Task: find which of 15 crystals of space group R3 has an elastic constant C11 of 315.2 GPa within 10.0 GPa, calculating the elastic constant C11 with MACE-MPA-0 in MACE for one candidate at a time. Earlier calculations give the mean nearest-neighbour distance of each candidate:

| candidate | mean nearest-neighbour distance (Å) |
|---|---|
| Al3GaO6 | 1.88 |
| Al3BiO6 | 1.94 |
| LuGaO3 | 2.04 |
| AlGa2InO6 | 1.95 |
| NbAlCd2S6 | 2.42 |
| LuSc2AlO6 | 2.01 |
| YAl2Ga5O12 | 1.94 |
| ZnSn2PbO6 | 2.13 |
| Co3RuSi3Ge | 2.33 |
| LiAuIr2O6 | 2.01 |
| Zn2Cd2GeSn3O12 | 2.04 |
| BaSc2SnO6 | 2.14 |
| NaTiSnBiO6 | 2.08 |
| Ga5InAs4P2 | 2.44 |
| Sc2AlInS6 | 2.47 |

For crystals of space group R3, earlier results link a larger mean nearest-neighbour distance mostly to a lower elastic constant C11. The next candidate is picked accordingly.

Start with AlGa2InO6: 335.5 GPa. To come down, the search turns to a larger mean nearest-neighbour distance: LuSc2AlO6 (mean nearest-neighbour distance 2.01 Å) yields 316.4 GPa. So this crystal is the one sought.